Search for the pressure that gives SrCaSn2O6 (P4/mmm) the wanted volume per atom

For SrCaSn2O6 (P4/mmm), the pressure was sought at which the calculated volume per atom equals 13.151 Å³ within 0.050 Å³. All runs used AM05 in SIESTA 5.4.2. Only the settings 0, 1.5, 3 and 6 GPa were accessible in the calculations.

Starting at 0 GPa, the calculation yields 13.515 Å³.

The value obtained so far is too high. Since pressure lowers the volume per atom, the next run uses 3 GPa, which gives 13.259 Å³.

Moving in the same direction but further, to 6 GPa, yields 13.030 Å³.

Although 13.151 Å³ falls between the results for the neighbouring settings 3 GPa and 6 GPa, neither comes within the tolerance. Of the two, 3 GPa is closer, giving 13.259 Å³. Interpolating linearly between them places the target at about 4.4 GPa.